## Finding the pressure that gives TiN (rock salt) a chosen lattice parameter a

In this search, the setting that changes is the pressure, and the goal is a lattice parameter a of 4.1589 Å for TiN (rock salt), within 0.0030 Å. All runs use GFN1-xTB in tblite 0.8.0. Only the following settings can be computed: 0, 2.5, 5, 7.5 and 10 GPa.

The first run, at 0 GPa, gives 4.1855 Å. With the current result too high, physics offers a clear hint: pressure usually shortens the lattice parameters. Following that hint, the search moves to 2.5 GPa, which gives 4.1711 Å.

Drawing a straight line through the two most recent results points to about 4.6 GPa. We take the closest setting, 5 GPa, and get 4.1571 Å. That result lies within the tolerance, and the search ends here, after three runs.